**Search for a target band gap among crystals that contain sodium**

I was looking for one among 13 crystals that contain sodium with a band gap of 3.72 eV, to within 0.20 eV. Each candidate was calculated in turn in CP2K 2026.2 using rev-vdW-DF2. I used structures that had been relaxed beforehand with r2SCAN. The table below gives the known mean atomic mass of each candidate.

| candidate | mean atomic mass (u) |
|---|---|
| NaBiF4 (R-3m) | 51.33 |
| NaLaZr2O6 (Pmma) | 44.03 |
| NaSbF4 (R-3m) | 36.79 |
| Ba3NaN (P6_3/mmc) | 89.80 |
| Ba6Na2PN (P-3m1) | 91.49 |
| NaLaTi2O6 (P4/mmm) | 35.36 |
| NaCO2 (P2_1/c) | 16.75 |
| NaScF4 (R-3m) | 23.99 |
| Ba3NaP (P6_3/mmc) | 93.19 |
| Na2MoO4 (spinel) | 29.42 |
| Na2Hf3Cl8 (R3m) | 66.54 |
| NaTaN2 (R-3m) | 57.99 |
| NaLiSn4Cl10 (I422) | 53.70 |

Among crystals that contain sodium, earlier results showed mean atomic mass and band gap mostly moving in opposite directions: a higher mean atomic mass usually meant a smaller band gap. This guided the choice.

The first candidate was NaLiSn4Cl10, and its band gap came out as 2.75 eV. Since the value was too low, I went for NaLaZr2O6, with a lower mean atomic mass of 44.03 u. It came out at 3.61 eV. Since that was close enough to 3.72 eV, this crystal was the one sought.